Calculations with LDA, run in Quantum ESPRESSO 7.5, were used to find the share of As replaced by P that brings the density of YAs (rock salt) to 4.61 g/cm³, allowing a deviation of 0.06 g/cm³. For this question the available runs cover 0, 25, 50, 75 and 100 % only.

Starting at 75 %, the calculation gives 4.97 g/cm³.
This is too high, and since a single run does not show which way to go, a second one is made at 50 %, giving 5.28 g/cm³.
The value moved in the wrong direction, so the search turns around to 100 %, which yields 4.64 g/cm³.
This meets the target of 4.61 g/cm³ within the tolerance, and the search is complete.

For reference, every run mentioned so far appears below, in the sequence in which it was performed.

| share replaced (%) | density (g/cm³) |
|---|---|
| 75 | 4.97 |
| 50 | 5.28 |
| 100 | 4.64 |